### AlGa3As3P (Cm): biaxial strain in the (010) plane required for a target band gap

At what biaxial strain in the (010) plane does the band gap of AlGa3As3P (Cm) come to 2.005 eV, within 0.020 eV? This is settled by calculations with PBE0@PBE in GPAW 26.7.0. Structural relaxation had been carried out separately, with r2SCAN. No settings other than 0, +0.8, +1.6 and +2.4 % were accessible to the calculations.

A first calculation at +1.6 % gives 2.153 eV. This is too high, and a single run does not show which way to go, so a second run is made at 0 %. It gives 2.400 eV. A linear estimate from the last two runs puts the target near +2.56 %. The closest setting available is +2.4 %, which gives 1.998 eV. The result meets the target of 2.005 eV within the tolerance, so the search stops here.